We look for a crystal with an ionisation energy of 5.8 eV within 0.1 eV among 11 films that contain phosphorus. Each candidate gets its own SCAN calculation in VASP 6.6.1. We take the crystal structures from an earlier relaxation with PBEsol. The table below lists the band gap for each candidate, taken from earlier calculations.

```
candidate,crystal structure,film,band gap (eV)
PtP2(001),Pa-3,11.4 Å,0.4
GaIn4AsP4(010),Cm,6.2 Å,0.8
GaPO4(100),I-4,7.4 Å,3.7
BP(10-10),wurtzite,11.0 Å,0.8
AlGa3AsP3(11-20),R3m,3.9 Å,2.1
Ga3AsP2(100),I-4m2,7.8 Å,1.3
Al3Sb2P(100),Cmc2_1,12.5 Å,1.4
BiP(11-20),R3m,12.2 Å,0.2
Al2In3SbP4(010),Cm,8.2 Å,1.5
Al4AsP3(010),Cm,9.8 Å,1.2
B2PN(11-20),P3m1,8.6 Å,1.0
```

For films that contain phosphorus, earlier results link a larger band gap mostly to a higher ionisation energy. We pick candidates with this in mind. First we compute PtP2(001) and find an ionisation energy of 5.6 eV. Since the value is too low, we choose GaIn4AsP4(010), with a larger band gap of 0.8 eV, and obtain 5.4 eV. Contrary to the rule, GaIn4AsP4(010) lands further from the target, so other factors besides the band gap matter. We continue. We need a larger band gap and take Al4AsP3(010), with 1.2 eV. It returns 5.9 eV. That matches the target 5.8 eV within the tolerance, and the search stops at this crystal after three runs.